**Finding the biaxial strain in the (0001) plane that gives LiAlS2 (P3m1) a target minimum direct gap**

The aim was a minimum direct gap of 1.406 eV for LiAlS2 (P3m1), to within 0.020 eV, by adjusting the biaxial strain in the (0001) plane. The calculations used PBE in FLEUR MaX-R8.1. Structural relaxation was carried out separately, with PBEsol, prior to these calculations. Please keep in mind that only -3, -1.5, 0, +1.5 and +3 % can be computed. Intermediate settings are not accessible.

At 0 %, the calculation gives 1.626 eV. The value is above the target. Since one point does not indicate the direction, I tried −3 % next, which gave 1.816 eV. A straight line through the last two runs reaches the target at about +3.5 %. The nearest available setting is +3 %, which gave 1.398 eV. That is close enough to the target of 1.406 eV, and the search concludes after three runs.